This search looks for the share of S replaced by N that brings the lattice parameter c of NbMo3S8 (Imm2) to 5.530 Å within 0.002 Å. All runs use PBE+D3(BJ) in the unnamed code. The available settings are 0, 3.12, 6.25 and 12.5 %, and runs at settings in between are not possible.

The first run, at 12.5 %, gives 5.493 Å. Too low at the extreme setting means the remaining settings are all on one side. The next run uses 3.12 % and returns 5.521 Å. Following a linear estimate from the last two results, the target lies near 0.1 %, so the next run is at 0 %. It gives 5.531 Å. Being within the tolerance, this result concludes the search.

Listed here, in the order they were made, are all the runs covered in this report.

<table>
<tr><th>share replaced (%)</th><th>c (Å)</th></tr>
<tr><td>12.5</td><td>5.493</td></tr>
<tr><td>3.12</td><td>5.521</td></tr>
<tr><td>0</td><td>5.531</td></tr>
</table>